This search runs through 14 crystals of space group C2 to find a density of 4.52 g/cm³, allowing 0.30 g/cm³. Calculations with MACE-MPA-0 in MACE are done for one crystal at a time.

The table gives the known mean atomic mass for every candidate.

```
candidate,mean atomic mass (u)
Fe6CoNiB8,33.7
GaIn10Sn,111.4
CoPd5C2,76.9
In3AgAu,129.9
AlGaInSbAs2,80.5
Si11C,26.7
Zr2Hf4C5N,80.9
Al8Sb4As3P,59.9
TaNb3Ga4O16,41.4
ZnSi2GeO7,27.8
Li2Ga2TeS3,47.1
K2FeCoSe4,63.6
Al5BO,23.1
Zn6Te5S,88.5
```

Earlier results for crystals of space group C2 show that those with a higher mean atomic mass mostly have a higher density. This guides the choice.

The calculation for TaNb3Ga4O16, the first candidate, yields 6.21 g/cm³.

This is too high, so a crystal with a lower mean atomic mass is next: Al5BO, with 23.1 u. It gives 2.18 g/cm³.

A linear estimate places the target at a mean atomic mass of about 33.7 u. Among those not yet calculated, Fe6CoNiB8 comes closest with 33.7 u. It yields 7.18 g/cm³.

A straight line through the last two results puts the target at a mean atomic mass of about 28.1 u. Of the remaining candidates, ZnSi2GeO7 is nearest, with 27.8 u. It gives 4.31 g/cm³.

This is the crystal sought. The search ends after four runs.